### A target ionisation energy among films that contain zirconium

Using r2SCAN in VASP, the ionisation energy is calculated candidate by candidate until one of the 9 films that contain zirconium comes within 0.100 eV of 7.252 eV.

Listed below is the band gap of the candidates, as found in earlier calculations.

| candidate | crystal structure | film | band gap (eV) |
|---|---|---|---|
| ZrBN2Cl(100) | I-4m2 | 7.8 Å | 2.7 |
| Zr2HfS6(11-20) | P-3m1 | 7.0 Å | 1.3 |
| Li2MgZrO4(100) | I-4m2 | 8.4 Å | 4.3 |
| CaZrNi2Sb2(11-20) | R3m | 8.7 Å | 0.3 |
| ZrGeO4(101) | I4_1/a | 4.4 Å | 3.8 |
| ZrS2(100) | Pca2_1 | 9.6 Å | 1.5 |
| BaZrO3(100) | I4/mcm | 11.9 Å | 4.0 |
| ZrSiC2(11-20) | R3m | 6.6 Å | 0.9 |
| ZrSnS4(110) | Imma | 7.7 Å | 1.2 |

Among films that contain zirconium, a larger band gap has mostly gone with a higher ionisation energy in earlier results, and the search uses this as a guide. For ZrSnS4(110), the first candidate, the result is 6.426 eV. The result falls short of the target. Moving to a larger band gap, the next candidate is ZrBN2Cl(100) (2.7 eV), which gives 6.651 eV. Too low. The search turns to ZrGeO4(101), whose band gap of 3.8 eV is larger, and finds 7.288 eV. This crystal is the one that was looked for, found after three runs.